**Films with (100) faces with a prescribed ionisation energy**

Search among 8 films with (100) faces for an ionisation energy of 4.809 eV, within 0.070 eV. Each candidate is calculated separately with r2SCAN, using GPAW. From earlier calculations, the band gap of every candidate is known. The values are:

| candidate | crystal structure | film | band gap (eV) |
|---|---|---|---|
| SrBrF(100) | P4/nmm | 8.3 Å | 5.04 |
| Si3Sn(100) | C2/m | 9.9 Å, H-capped | 1.20 |
| BaMgSi(100) | P4/nmm | 4.6 Å | 0.50 |
| HfSnO4(100) | Cmmm | 13.5 Å | 2.05 |
| GeSnO4(100) | I-4m2 | 5.9 Å | 1.78 |
| SrAgSF(100) | P4/nmm | 4.0 Å | 1.57 |
| Ag3PSe4(100) | Pmn2_1 | 11.8 Å | 1.22 |
| Si3GeSn2(100) | Imm2 | 4.1 Å, H-capped | 1.48 |

In earlier results for films with (100) faces, the band gap and the ionisation energy mostly rise together: a larger band gap, a higher ionisation energy. This trend guides the search among the candidates. First candidate: BaMgSi(100), with 1.924 eV. To raise the result, GeSnO4(100) is taken next, with a larger band gap of 1.78 eV. It gives 6.601 eV. A straight line through the last two results puts the target at a band gap of about 1.29 eV. Of the remaining candidates, Ag3PSe4(100) comes nearest (1.22 eV). It gives 5.388 eV. A line through the last two points meets the target at a band gap of about 0.95 eV. Si3Sn(100), with 1.20 eV, lies closest and yields 4.817 eV. The result is within the tolerance, so this is the crystal that was looked for.